### Matching a wanted density within crystals of space group P3m1 that contain oxygen: a computational search

We search 11 crystals of space group P3m1 that contain oxygen for one with a density of 5.98 g/cm³ (to within 0.06 g/cm³), calculating candidates one by one with vdW-DF-C09 in SIESTA. Each candidate's mean atomic mass is already available, as shown below.

| candidate | mean atomic mass (u) |
|---|---|
| Zn2CuO3 | 40 |
| MgZn2O3 | 34 |
| ZnCdO2 | 52 |
| MgZn5O6 | 37 |
| Zn5CuO6 | 41 |
| Zn5CdO6 | 45 |
| Zn2CdO3 | 49 |
| ZnSnO2 | 54 |
| LaYO3 | 55 |
| ZnHgO2 | 74 |
| MgZnO2 | 30 |

Earlier results for crystals of space group P3m1 that contain oxygen show that those with a higher mean atomic mass mostly have a higher density, which guides our choice among them.

The first result, for ZnHgO2, is 8.64 g/cm³. The value is above the target. The next candidate should have a lower mean atomic mass. Zn5CdO6 has 45 u, and it gives 5.92 g/cm³. With this result the crystal meets the target of 5.98 g/cm³, and we stop after two runs.